Among 13 crystals of space group I-42m, one was sought with a volume per atom of 17.90 Å³, within 0.60 Å³. The WC calculations, run in SIESTA, took one candidate at a time. Each candidate's mean atomic mass was already available and is listed below.

| candidate | mean atomic mass (u) |
|---|---|
| Mg3BeO4 | 18.2 |
| KScRu2O6 | 38.2 |
| Hf2TiSnO8 | 54.3 |
| Au2HgSiSe4 | 117.3 |
| Cs3TaO8 | 59.0 |
| NaAg2SbS4 | 61.1 |
| NaLaGe2O6 | 40.3 |
| ZnAu2SiS4 | 77.0 |
| NaLaPb2O6 | 67.2 |
| Cu2HgSiSe4 | 84.0 |
| SrZr2PbO6 | 57.3 |
| Cu2HgSnSe4 | 95.3 |
| ZnAg2SnS4 | 66.0 |

For crystals of space group I-42m, earlier results suggested that a higher mean atomic mass usually meant a larger volume per atom, so the search followed that lead.

The search began with ZnAg2SnS4, which gave 22.71 Å³. With the result too high, the next pick was NaLaGe2O6, whose mean atomic mass was lower at 40.3 u. It gave 10.94 Å³. The last two points, on a straight line, placed the target at a mean atomic mass of about 55.5 u. Among those left, Hf2TiSnO8 with 54.3 u came closest. Its result was 10.92 Å³. The result for Hf2TiSnO8 moved away from the target, against the rule of thumb, so the mean atomic mass was not all that counted. The search went on. Since the value was below the target, NaAg2SbS4 was tried next, with a higher mean atomic mass of 61.1 u. The result was 25.06 Å³. According to a linear estimate, the target corresponded to a mean atomic mass of about 57.7 u. The best match left was SrZr2PbO6, at 57.3 u, giving 13.93 Å³. The value was too low, pointing to a higher mean atomic mass. The next candidate, Cs3TaO8 with 59.0 u, gave 18.04 Å³. The match was close enough to 17.90 Å³, and the search among the crystals ended with this one.